Problem: which of 15 crystals that contain thallium has an elastic constant C12 of 12.8 GPa, within 1.0 GPa? The elastic constant C12 is calculated with PET-MAD-S 1.6 in UPET, one candidate at a time. Previous calculations provide the mean nearest-neighbour distance of all candidates. They are collected in the following table.

| candidate | structure | mean nearest-neighbour distance (Å) |
|---|---|---|
| TlHgCl3 | cubic perovskite | 2.8432 |
| TlAgS2 | I-42d | 2.5492 |
| InTlSb4 | P6/mmm | 3.1022 |
| TlBiTeSe | R3m | 3.0936 |
| TlSiP | R3m | 2.4427 |
| Li3TlTe3 | Pm-3m | 3.0006 |
| Tl2IBr | P4/mmm | 3.5536 |
| TlCuTe2 | I-42d | 2.6588 |
| HfTl2As2S6 | P-3 | 2.4596 |
| LaTlHg2 | Heusler | 3.2361 |
| KIn2TlC2 | P-6m2 | 2.5696 |
| InTlBi2 | P4/mmm | 3.2739 |
| KTlBr2 | P-3m1 | 3.3184 |
| Mg2ZnTl | F-43m | 3.0308 |
| NaTlF4 | R-3m | 2.2261 |

The choice is guided by earlier results for crystals that contain thallium: in these, a larger mean nearest-neighbour distance mostly comes with a lower elastic constant C12.

We start with TlCuTe2. The result is 38.5 GPa. The last result is too high, so the next candidate has a larger mean nearest-neighbour distance: InTlBi2, with 3.2739 Å. It gives 33.3 GPa. To lower the result, Tl2IBr is taken next, with a larger mean nearest-neighbour distance of 3.5536 Å. It gives 8.3 GPa. To raise the result, KTlBr2 is taken next, with a smaller mean nearest-neighbour distance of 3.3184 Å. It gives 12.6 GPa. The tolerance is met, and the search ends with this crystal.